Finding the biaxial strain in the (10-10) plane that gives ZnO (wurtzite) its target density

We want the biaxial strain in the (10-10) plane at which the density of ZnO (wurtzite) comes to 5.732 g/cm³, give or take 0.006 g/cm³. Calculations with Tersoff in LAMMPS should tell us. The settings available for runs are -3, -2, -1 and 0 %, and only those.

Starting point: −1 %, which gives 5.777 g/cm³. So far the result is too high. We know that stretching a crystal usually lowers its density, so that points to 0 % as the next setting. It gives 5.730 g/cm³. That is inside the tolerance, so the search stops here after two runs.